This memo tracks a search: for SrAlGeH (P3m1), what biaxial strain in the (0001) plane brings the band gap to 0.47 eV within 0.01 eV? Each run uses PBEsol in CP2K. For this study, runs are limited to -1, 0, +1 and +2 %, with nothing in between.

First up is -1 %, giving 0.54 eV. Too high at the very first setting, which was already at the edge of the range. So the search can only continue on one side, and +1 % is the next stop. It returns 0.40 eV.

A straight line through the last two runs reaches the target at about 0.0 %. The nearest available setting is 0 %, which gives 0.47 eV. That result is within the tolerance, which wraps up the search after three runs.